## The density of Mo2TeSe2S (Cm) as the strain along [001] under uniaxial stress is varied

Using PBE+D3(BJ) in VASP 6.6.1, we searched for the strain along [001] under uniaxial stress at which Mo2TeSe2S (Cm) has a density of 6.95 g/cm³, within 0.01 g/cm³. Only -1.2, 0, +1.2 and +2.4 % are available as settings for the runs.

The run at 0 % gives 7.00 g/cm³.

It is known that stretching a crystal usually lowers its density. The result so far was too high, so the next setting was +1.2 %. This gave 6.95 g/cm³. This lies within the tolerance, which ends the search after two runs.